Finding the biaxial strain in the (100) plane that gives TaAl3 (I4/mmm) a chosen mean nearest-neighbour distance

We seek the biaxial strain in the (100) plane at which TaAl3 (I4/mmm) has a mean nearest-neighbour distance of 2.7108 Å, to within 0.0006 Å. The answer comes from r2SCAN calculations run in the unnamed code. The accessible settings are limited to -1.5, -1, -0.5 and 0 %.

A first run at −1 % gives 2.7068 Å. So far the value is too low. The relevant fact is that stretching a crystal usually moves its atoms apart. Accordingly, 0 % is tried next. Its result is 2.7123 Å. Drawing a straight line through the two latest points places the target near −0.27 %. The run is made at −0.5 %, the nearest available setting, and gives 2.7095 Å. A linear interpolation between the results for −0.5 % and 0 % reaches the target of 2.7108 Å at about −0.27 %. That point lies between two available settings. Neither of them meets the tolerance. The closest result is 2.7095 Å, for −0.5 %.

The table below lists all runs described above. They appear in the order in which they were made.

| strain (%) | mean nearest-neighbour distance (Å) |
|---|---|
| −1 | 2.7068 |
| 0 | 2.7123 |
| −0.5 | 2.7095 |